The question here is at which share of Cd replaced by Ga the lattice parameter a of CdCN2 (R-3m) reaches 3.5285 Å, within 0.0030 Å, and we answer it with r2SCAN+D4 calculations in the unnamed code. Now, runs can be done at 0, 6.25, 12.5 and 25 %, but not at any other setting.

We start at 12.5 %, which gives 3.4858 Å. We're too low, and we need a second point to see the trend, so we run at 0 %. The result is 3.5292 Å. This lands close enough to 3.5285 Å, so we are done after two runs.